### Finding the biaxial strain in the (0001) plane at which Li2MnF6 (P-3m1) reaches a given strain normal to the plane

We want to find the biaxial strain in the (0001) plane that brings the strain normal to the plane of Li2MnF6 (P-3m1) to 1.4 %, with a tolerance of 0.1 %, using PBEsol calculations in VASP. The setting cannot be varied freely here, because results can be obtained at -2, -1, +1 and +2 % and at no other values.

We begin at +1 % and obtain -0.6 %. At this stage the value is too low. It is known that a crystal that is stretched in a plane usually gets thinner across it, and so the setting -1 % should bring the value closer to the target. The run gives 0.6 %. A straight line through the last two runs reaches the target at about -2.3 %. The nearest available setting is -2 %, and it gives 1.3 %. That is close enough to 1.4 % to meet the tolerance, and the search is therefore finished.